For YCoCuP2 (I-4m2), the strain along [001] under uniaxial stress giving a volume per atom of 14.202 Å³, to within 0.010 Å³, was sought through a series of calculations with PBE in VASP 6.6.1. The runs were restricted to the following settings: -4.5, -3, -1.5 and 0 %.

The search began at 0 %, where the calculation gave 14.421 Å³. The result up to this point was too high. Because stretching a crystal usually gives it more volume, the setting was changed to -1.5 %. This gave 14.342 Å³. From the last two runs, a linear estimate placed the target at roughly -4.2 %. The nearest setting available was -4.5 %, which gave 14.203 Å³. The result lay within the tolerance around the target of 14.202 Å³, so no further run was made.

A record of all runs, kept in the order in which they were made, follows.

| strain (%) | volume per atom (Å³) |
|---|---|
| 0 | 14.421 |
| -1.5 | 14.342 |
| -4.5 | 14.203 |